**WMoSe2S2 (P-6m2) and the biaxial strain in the (0001) plane needed for a target in-plane stress**

We look for the biaxial strain in the (0001) plane that brings the in-plane stress of WMoSe2S2 (P-6m2) to 2.611 GPa, within 0.300 GPa, using PBE+D3(BJ) calculations in the unnamed plane-wave code. Only the settings -1, -0.5, +0.5 and +1 % are available for calculation.

A first calculation at -1 % yields -2.701 GPa.

The current value is too low. It is known that more stretching needs more tensile stress, so the search shifts to +0.5 % and finds 1.276 GPa.

A linear estimate from the last two results points to about +1.00 %. We run the closest setting, +1 %, and get 2.506 GPa.

That meets the target of 2.611 GPa within the tolerance, so no further runs are needed.